Finding the share of Co replaced by Fe that gives CoSn (P6/mmm) the wanted formation energy

Goal: find the share of Co replaced by Fe at which CoSn (P6/mmm) has a formation energy of −0.0809 eV/atom, give or take 0.0060 eV/atom. Method: PBEsol in VASP. Calculations were possible at 0, 33.3, 66.7 and 100 %, and at no other settings.

Starting point 0 %, result −0.1768 eV/atom. The value from the first run is too low, and that run used the end setting of the range. So the only settings worth trying are on the opposite side. With 66.7 % the result is −0.0843 eV/atom. That meets the target of −0.0809 eV/atom within the tolerance. The search is finished.